# Which of the crystals that contain aluminium has the desired mean nearest-neighbour distance?

Among 15 crystals that contain aluminium, I looked for one with a mean nearest-neighbour distance of 2.485 Å (within 0.040 Å), calculating candidates one by one with SevenNet-l3i5 in SevenNet. Each candidate's mean atomic mass, which was available beforehand, is given below.

| candidate | structure | mean atomic mass (u) |
|---|---|---|
| Ti2TaAl3 | P4/mmm | 59.6 |
| V2ZnAl | P4/mmm | 48.6 |
| Sc2ZnAl | P4/mmm | 45.6 |
| AlIn5P6 | Cm | 65.6 |
| ZnAlCu12Bi2 | P-6m2 | 79.6 |
| KAlSiO4 | P6_3 | 22.6 |
| TaAlO4 | P1 | 45.3 |
| Al3SbAsP | Cm | 51.4 |
| Y6AlN7 | C2/m | 47.0 |
| Y2ScAlO6 | P4/mmm | 34.6 |
| Mo2AlC | P-6m2 | 57.7 |
| Al3NiIrRu | P4mm | 72.2 |
| AlGaIn2S6 | P1 | 51.9 |
| Ba3Hf3Al2As2 | P-4m2 | 115.1 |
| AlCo4Ge | P-6m2 | 55.9 |

As a guide, earlier results for crystals that contain aluminium suggest that a higher mean atomic mass usually goes with a larger mean nearest-neighbour distance, and candidates are chosen on that basis.

Starting with Ba3Hf3Al2As2, the result is 2.916 Å. The value is too high. Moving to a lower mean atomic mass, the next candidate was ZnAlCu12Bi2, with 79.6 u, and it gave 2.589 Å. A linear estimate from the last two results points to a mean atomic mass near 68.3 u. The closest remaining candidate is AlIn5P6, at 65.6 u, which gives 2.498 Å. This crystal is therefore the one that was sought.